At which strain along [111] under uniaxial stress does the volume per atom of GaAs (zinc blende) reach 23.13 Å³, within 0.04 Å³? We answer this with PBE+D3(BJ) calculations in SIESTA. The calculations cover only the settings -4.5, -3, -1.5 and 0 %.

A first calculation at −1.5 % returns 23.21 Å³. So far the value is too high. Given that stretching a crystal usually gives it more volume, the search turns to −3 %, where the calculation yields 23.00 Å³. No available setting meets the target of 23.13 Å³. It lies between the results for the neighbouring settings −3 % and −1.5 %, but both miss the tolerance. The search reports −1.5 % as the closest, with 23.21 Å³, and a linear interpolation places the target at about −2.1 %.